Using VASP 6.6.1 with PBEsol, we determine the biaxial strain in the (010) plane at which the volume per atom of Nb4AsP3 (C2) comes to 15.922 Å³, allowing a tolerance of 0.030 Å³. Runs are limited to -2, -1, 0, +1 and +2 %, and no intermediate settings are available.

Starting at +1 %, we obtain 16.106 Å³.

So far the value is too high. It is known that stretching a crystal usually gives it more volume. The search therefore moves to 0 %, which gives 15.932 Å³. The result is within the tolerance of the target value, so no further runs are needed.